The band gap of GeSb2Te4 (single layer) depends on the share of Ge replaced by Sn. We seek the setting that gives 0.654 eV, within 0.004 eV, using calculations with PBE in VASP. The admissible settings for a run are 0, 33.3, 66.7 and 100 %. No other values can be treated.

A first calculation at 33.3 % gives a value of 0.664 eV. The value exceeds the target, but one run does not tell us which way to proceed. We therefore try 0 %, which gives 0.796 eV.

Since the last step went the wrong way, we reverse direction and try 100 %. This gives 0.633 eV. Between 33.3 % and 100 % the target must be crossed. Accordingly we calculate at 66.7 % and find 0.643 eV. We conclude that the target of 0.654 eV cannot be met with the available settings. It falls between the results for 33.3 % and 66.7 %, neighbours in the list, and both miss the tolerance. The closest result, 0.664 eV, belongs to 33.3 %. A linear fit between the two points reaches the target at about 49 %.